Which of the crystals that contain bismuth has the wanted width of the top valence band?

We looked for a crystal among 9 crystals that contain bismuth whose width of the top valence band is 0.55 eV, with a tolerance of 0.07 eV. Each candidate was calculated in turn with PBEsol in the unnamed code. Here is the mean atomic mass of each candidate, which is known before the search starts.

```
candidate	structure	mean atomic mass (u)
Cs2AgBiBr6	Fm-3m	106.2
AlBiO3	R3c	56.8
BiOF	P4/nmm	81.3
CaMg2Bi2	P-3m1	101.3
Bi2SiO5	Cmc2_1	65.8
BiB	zinc blende	109.9
Ba2TaBiO6	C2/m	76.1
TlBiS2	R-3m	119.4
BiVO4	I4_1/a	54.0
```

Previous results for crystals that contain bismuth suggest that the mean atomic mass and the width of the top valence band tend to rise together: a higher mean atomic mass mostly means a larger width of the top valence band. We let this guide our choice.

The first candidate is BiOF, and its width of the top valence band comes out as 1.04 eV. Since this is too high, the next candidate should have a lower mean atomic mass. We chose Ba2TaBiO6 (76.1 u) and got 1.37 eV. Against our rule of thumb, Ba2TaBiO6 ends up further from the target. This shows that the mean atomic mass is not the only thing that counts, so we continued the search. Since the value is too high, a crystal with a lower mean atomic mass is chosen next. This is AlBiO3, with 56.8 u, and it gives 0.54 eV. That is close enough, so this is the one.